**The hunt for a set minimum direct gap among crystals of space group I-42d**

Calculations with mBJ in VASP are made one candidate at a time, to find which of 11 crystals of space group I-42d has a minimum direct gap of 1.63 eV, within 0.10 eV. The atoms sit where a prior relaxation with r2SCAN placed them. For every candidate, the mean atomic mass is known in advance, as follows.

```
candidate  mean atomic mass (u)
CaGeH2O4                   22.3
CdGeN2                     53.3
LiInTe2                    94.2
Zn2SiO4                    31.8
LiAlTe2                    72.3
MgZnO2                     30.4
AlInAs2                    72.9
LiGaTe2                    83.0
CuBSe2                     58.1
ZnGeP2                     50.0
CdSiAs2                    72.6
```

Previous results offer a hint for crystals of space group I-42d: where the mean atomic mass is higher, the minimum direct gap is mostly smaller. Starting with Zn2SiO4, the calculation gives 5.01 eV. Too high, then. Next is AlInAs2, whose mean atomic mass of 72.9 u is higher, and it yields 1.65 eV. This crystal fits, and the search ends here.